Screening crystals that contain sulfur by band gap

To find which of 10 crystals that contain sulfur reaches a band gap of 2.712 eV within 0.090 eV, calculations with evGW@r2SCAN in VASP 6.6.1 are made candidate by candidate. The crystal structures had been relaxed with PBEsol before these calculations. Each candidate's mean atomic mass is known beforehand and appears in the table below.

```
candidate,structure,mean atomic mass (u)
Be2Cd3Se4S,I-4m2,70.32
ZnHgSeS,P3m1,94.25
Y2S3,P-3m1,54.80
ZnCd3S4,P-43m,66.36
Mg3Be2Se4S,I-4m2,43.89
Al2Ag2SO3,C2,43.72
AgBiS2,R3m,95.24
HgPbSeS,P3m1,129.71
VCu3S4,P-43m,46.23
Zn3Be2Se4S,I-4m2,56.21
```

For crystals that contain sulfur, earlier results indicate that the band gap is mostly smaller where the mean atomic mass is higher. The search uses this as a guide.

Calculated first, Mg3Be2Se4S gives 4.673 eV. That is too high, so a crystal with a higher mean atomic mass comes next: ZnHgSeS, whose mean atomic mass is 94.25 u. It gives 1.351 eV. Taking a straight line through the last two results, a mean atomic mass of about 73.62 u should meet the target. This makes Be2Cd3Se4S, at 70.32 u, the next choice, and it gives 2.369 eV. Linear estimation from the last two results suggests a mean atomic mass of about 62.26 u. Nearest among those left is ZnCd3S4, with 66.36 u, which gives 2.669 eV. Since this is within the tolerance of the target value, this crystal is the one that was looked for, found after four runs.